The aim is to identify which of 13 crystals that contain boron has a density of 14.7 g/cm³, to within 0.2 g/cm³. The density is calculated with PBE in VASP 6.6.1, one candidate at a time. The following table lists the known mean atomic mass of each candidate.

```
candidate	structure	mean atomic mass (u)
PtB	rock salt	102.9
Al7BN8	P3m1	19.5
Al2BN3	P-4m2	17.8
Zr2BN3	P-4m2	39.2
HfB3	Im-3m	52.7
Li3B	P6_3/mmc	7.9
BaB2	P6/mmm	53.0
ZrB2	rutile	37.6
SrPd2B3	Cmmm	55.5
ZrB2	P4/mmm	37.6
ZrB2	I4_1md	37.6
Zn2BF	P6/mmm	40.1
B2Br	P6_222	33.8
```

For crystals that contain boron, previous results suggest that the mean atomic mass and the density tend to rise together: those with a higher mean atomic mass mostly have a higher density. This serves as a guide in the present search. Starting with B2Br, the calculated density is 3.4 g/cm³. The result is below the target, which points to a crystal with a higher mean atomic mass. For PtB, with a mean atomic mass of 102.9 u, the value obtained is 14.7 g/cm³. For PtB, the result of 14.7 g/cm³ meets the target of 14.7 g/cm³, so the search concludes after two runs.